The workflow varies the biaxial strain in the (0001) plane for VGaC2 (P3m1). It stops when the calculated mean nearest-neighbour distance is within 0.0020 Å of 1.9698 Å. All runs use PBEsol in VASP. Only the settings 0, +1.2, +2.4 and +3.6 % are available for runs.

The search starts at +2.4 %. The result is 1.9652 Å.

The value so far is too low. Since stretching a crystal usually moves its atoms apart, the next setting is taken from the side this points to. That setting is +3.6 %. It gives 1.9757 Å. No available setting meets the tolerance. The neighbouring settings +2.4 % and +3.6 % give results on either side of 1.9698 Å. Of the two, +2.4 % comes closest, with 1.9652 Å. Linear interpolation places the target near +2.9 %.